This search seeks the isotropic strain for which the width of the top valence band of LiCl (rock salt) equals 1.17 eV within 0.01 eV. All runs are PBE calculations in the unnamed code. Only the settings -1.5, -0.5, 0, +1.5 and +2 % are available for calculation.

Run 1 is at 0 % and gives 1.08 eV. The result is below the target. A second run at -1.5 % is needed to find the direction. It gives 1.17 eV. The target is met within the tolerance. The search ends with this run.